We seek the biaxial strain in the (11-20) plane that brings the minimum direct gap of InGaZnO4 (R3m) to 1.22 eV. The tolerance is 0.01 eV. Calculations use GAM in VASP 6.6.1. Calculations are available only at -3, -1.5, 0 and +1.5 %.

A first run at 0 % yields 1.40 eV. Too high so far. With one run, the way is unclear. We test −3 %, which gives 1.50 eV.

The direction was wrong. So we turn back and run at +1.5 %. It gives 1.22 eV. The result lies within the tolerance. The search ends after three runs.